In this example we had 11 crystals of space group P-3m1 and wanted to find one with a Young's modulus of 82.4 GPa, within 10.0 GPa. We calculated the Young's modulus with SevenNet-l3i5 in SevenNet 0.13.0, one candidate at a time.

The following table shows the volume per atom for each candidate, taken from earlier calculations.

| candidate | volume per atom (Å³) |
|---|---|
| Ba3HfSn2O9 | 14.718 |
| In3CuAu2 | 22.021 |
| ScGaCu2O4 | 12.182 |
| SrCa2F6 | 14.898 |
| Ga3Te2S | 23.875 |
| LiTi2O3 | 9.488 |
| TiAl4C4 | 11.292 |
| HfTi2N3 | 10.344 |
| Hf3Nb3Al6C10 | 11.653 |
| ZnCd2F6 | 12.866 |
| Co2IrSi6 | 13.633 |

Our choice was guided by earlier results for crystals of space group P-3m1. In those, a larger volume per atom had mostly come with a lower Young's modulus.

The search started with HfTi2N3. The calculation gave 337.8 GPa.

This was too high, so next we chose a crystal with a larger volume per atom: In3CuAu2, whose volume per atom is 22.021 Å³. It gave 32.6 GPa.

This was too low, so next we chose a crystal with a smaller volume per atom: SrCa2F6, whose volume per atom is 14.898 Å³. It gave 87.5 GPa.

Its result fell within the tolerance of the target, and we ended the search after three runs.